Searching among crystals that contain potassium for a crystal with a chosen maximum zone-centre phonon frequency without LO shift

This search looks among 11 crystals that contain potassium for a maximum zone-centre phonon frequency without LO shift of 242.1 cm⁻¹ within 60.0 cm⁻¹. Each candidate is calculated in turn with SevenNet-0 in SevenNet. For all candidates the mean atomic mass is known in advance, as the table shows.

```
candidate	structure	mean atomic mass (u)
K2SiSnCO7	P2_1/m	29
KInCu2O4	Amm2	43
KInIr	half-Heusler	115
K2TaSbO6	Fm-3m	48
KYZn6P5	I4mm	52
KTl2Bi	Heusler	164
KAlTe2	P3m1	80
K2Sn2O3	R-3m	52
CsKHfH6O6	R3	30
KAsO2	R-3m	37
KInPt	half-Heusler	116
```

For crystals that contain potassium, earlier results indicate that maximum zone-centre phonon frequency without LO shift mostly falls where mean atomic mass is higher. The search uses this to pick candidates.

1. A first calculation on K2TaSbO6 yields 809.0 cm⁻¹.
2. Too high. Next is KAlTe2, whose mean atomic mass of 80 u is higher, with a result of 335.2 cm⁻¹.
3. Since the result is above the target, KInIr is chosen next for its higher mean atomic mass of 115 u. Its result is 168.7 cm⁻¹.

Closest so far is KInIr, at 168.7 cm⁻¹. Based on the results and the search rule, the wanted mean atomic mass lies between 80 u and 115 u, but none of the candidates still untried falls there. The search is therefore closed without a match.